At what biaxial strain in the (001) plane does the volume per atom of In2Ag (I4/mcm) come to 21.61 Å³, within 0.02 Å³? To find out, we ran PET-OMAD-S calculations in UPET 0.3.1 at several settings. Runs are only possible at the following settings: -0.8, 0, +0.8 and +1.6 %.

A first run at +0.8 % comes out at 21.91 Å³.
Our current value is too high. Physics points the way here: stretching a crystal usually gives it more volume. Following that, we moved to 0 % and obtained 21.75 Å³.
The linear estimate from the last two runs is about -0.70 %. The closest setting we can use is -0.8 %, which yields 21.60 Å³.
With that, the result sits within the tolerance of the target, and the search closes after three runs.